### Finding the share of Al replaced by Ga at which Zn2Al3InO8 (Cm) reaches a target lattice parameter b

This section seeks the share of Al replaced by Ga that brings the lattice parameter b of Zn2Al3InO8 (Cm) to 3.27 Å, within 0.01 Å. The calculations are done with MACE-MPA-0+D3(BJ) in MACE. Within this work, runs are possible at 0, 33.3, 66.7 and 100 % and at no other settings.

With 0 % as the first setting, the result is 3.16 Å.

Because the opening run already used the outermost setting and came out too low, the search could move in one direction only. The next run used 33.3 %, with the result 3.19 Å.

The last step went the right way but not far enough, so the next run is at 66.7 %, further on. It gives 3.23 Å.

Still short of the target after a step in the right direction, the search goes on to 100 %. The result is 3.27 Å.

Since this result is close enough to the target of 3.27 Å, the search ends.

The complete set of runs, arranged in the order in which they were made, is given in the table that follows.

\begin{tabular}{lr}
\hline
share replaced (\%) & b (Å) \\
\hline
0 & 3.16 \\
33.3 & 3.19 \\
66.7 & 3.23 \\
100 & 3.27 \\
\hline
\end{tabular}